I am searching for the share of S replaced by Br that brings the maximum gap near the Fermi level of ZnS (zinc blende) to 2.06 eV, within 0.01 eV. Each run is an LDA calculation in CP2K 2026.2. My runs have to be done at one of 0, 3.7, 6.25 and 12.5 %.

Starting at 6.25 %, I get 1.92 eV.

That is too low, and one run does not tell me which way to go, so I made a second run at 12.5 %. It gives 1.84 eV.

Wrong direction. Next is 0 %, on the other side, which gives 2.06 eV.

This is within tolerance, so the search ends after three runs.